The goal is a crystal with a maximum zone-centre phonon frequency without LO shift of 450 cm⁻¹. A deviation of up to 30 cm⁻¹ is accepted. There are 14 crystals of space group Pmm2 to choose from. We calculate them one by one with MACE-MPA-0 in MACE.

For each candidate, the mean nearest-neighbour distance is known from earlier work. The table collects these results.

| candidate | mean nearest-neighbour distance (Å) |
|---|---|
| Al3BAs2P2 | 2.30 |
| Zr3Ti4VSi8 | 2.60 |
| SrZr2PbO6 | 2.17 |
| Fe3Cu5 | 2.53 |
| Nb2RuWC4 | 2.21 |
| Sr2ScNbO6 | 2.12 |
| ZrTi2VSi8 | 2.50 |
| LiAgSiO3 | 1.79 |
| GdScO3 | 2.17 |
| ScHf2Nb | 3.03 |
| CsYSO | 2.50 |
| Nb2VWC4 | 2.19 |
| Na2TaNbO6 | 2.06 |
| Ba2LaInCu2O7 | 2.17 |

Earlier work on crystals of space group Pmm2 shows a trend. A larger mean nearest-neighbour distance mostly comes with a lower maximum zone-centre phonon frequency without LO shift. The next candidate is chosen with this in mind.

The first candidate is SrZr2PbO6. Its maximum zone-centre phonon frequency without LO shift comes out at 719 cm⁻¹.

The result is too high. We turn to a larger mean nearest-neighbour distance and choose ZrTi2VSi8 (2.50 Å). It yields 422 cm⁻¹.

This crystal meets the target of 450 cm⁻¹. No more candidates need testing.